We search 10 crystals that contain yttrium for a Young's modulus of 173.2 GPa within 9.0 GPa, computing one candidate at a time with r2SCAN+D3(BJ) in the unnamed code. The following table shows, for each candidate, the formation energy that earlier calculations report.

| candidate | structure | formation energy (eV/atom) |
|---|---|---|
| YScAlN3 | P3m1 | -1.77 |
| Y2O3 | Ia-3 | -3.93 |
| Y2O3 | P-3m1 | -3.88 |
| YTlO3 | R32 | -2.31 |
| YSc2InN4 | I4/mmm | -1.57 |
| YBiS2O | P4/nmm | -2.01 |
| YInO3 | R32 | -2.85 |
| LaYI2O2 | Imma | -3.19 |
| YSc2InN4 | P2/m | -1.60 |
| YScInN3 | P3m1 | -1.40 |

Earlier results for crystals that contain yttrium show that a higher formation energy mostly goes with a higher Young's modulus. We use this to choose the next candidate. First you compute Y2O3 (P-3m1) and get 147.0 GPa. Since the value falls short of the target, YInO3 comes next, with a higher formation energy of -2.85 eV/atom. It gives 170.0 GPa. That matches the target of 173.2 GPa, and the search ends after two runs.